Calculations with GPAW 26.7.0 at the PBE+D3(BJ) level were carried out candidate by candidate to find which of 12 crystals of space group C2/m has a volume per atom of 32.04 Å³ within 0.30 Å³.

Each candidate's mean atomic mass, known in advance, is listed below.

```
candidate,mean atomic mass (u)
ZrSn2S6,57.9
BiSe2,122.3
NbSn2Se6,89.4
InAuBr4,105.2
TaNb2Se6,93.4
Bi4AsTe4Br,150.1
ZrHfPt2Se8,107.6
PtSnS4,73.7
ZrHf2Se2S4,81.6
SnSeS,76.6
SbSeS,77.6
ZrHfS4,66.3
```

The choice among the candidates is guided by earlier results for crystals of space group C2/m, in which a higher mean atomic mass mostly came with a larger volume per atom.

For the first candidate, BiSe2, the calculation gives 26.69 Å³.

Since the result falls short of the target, we moved to a higher mean atomic mass and calculated Bi4AsTe4Br (150.1 u), obtaining 31.87 Å³.

This crystal is therefore the one that was looked for, and the search ends after two runs.